Identification of a crystal with the required maximum zone-centre phonon frequency without LO shift among crystals that contain chlorine

The maximum zone-centre phonon frequency without LO shift is calculated with PET-OMat-S+D3(BJ) in UPET 0.3.1 for one candidate at a time, until one of 14 crystals that contain chlorine gives 342 cm⁻¹ within 10 cm⁻¹.

For each candidate, the known mean atomic mass is given in the following table.

```
candidate   structure  mean atomic mass (u)
Zn2NCl            R3m                  45.1
CdHg3Cl8        P-42m                  83.1
Cs2TiCl6        Fm-3m                  58.5
Cd2AsCl           R3m                  83.8
CsRbPb2Cl6     Pmn2_1                  84.5
LiYNCl            R3m                  36.3
CsRbPb2Cl6     P4/mmm                  84.5
MgHgBr2Cl2         Cm                  75.9
Sc2PBrCl2        P2/m                  45.3
NbBiCl8          C2/m                  58.5
LiInCl4          R-3m                  43.9
Cd2HgCl6         C2/m                  70.9
K2BrCl           R-3m                  48.4
Sr3NCl3         Pm-3m                  54.7
```

Among crystals that contain chlorine, a higher mean atomic mass has mostly been found together with a lower maximum zone-centre phonon frequency without LO shift in earlier calculations, and the search is guided accordingly. The first candidate is Cd2HgCl6, with a maximum zone-centre phonon frequency without LO shift of 222 cm⁻¹. Since the value is too low, K2BrCl is calculated next for its lower mean atomic mass of 48.4 u. The result is 152 cm⁻¹. K2BrCl does not follow the rule of thumb, as its result moved away from the target. The mean atomic mass thus does not account for everything, and the search is continued. Since the value is too low, LiYNCl is calculated next for its lower mean atomic mass of 36.3 u. The result is 452 cm⁻¹. The linear estimate based on the last two results is a mean atomic mass of 40.7 u. LiInCl4, with 43.9 u, is the closest candidate left, and 345 cm⁻¹ is obtained. The crystal sought is thus identified after four runs.